For Al2SbAs (R3m), the aim was to find the biaxial strain in the (11-20) plane at which the maximum zone-centre phonon frequency without LO shift came to 331.4 cm⁻¹, to within 1.0 cm⁻¹. This was done by calculations with PBE, using GPAW. Calculations could be performed at -2, -1, 0, +1 and +2 %, and at these settings alone.

At 0 %, the first calculation yielded 346.6 cm⁻¹.

The value was too high. Since one run alone did not indicate the direction, a second one followed at -1 %, giving 353.9 cm⁻¹.

A straight line through the two most recent runs met the target at roughly +2.1 %. Since +2 % was the nearest available setting, it was taken next. It gave 331.6 cm⁻¹.

It fell within the tolerance, so the search stopped at this point.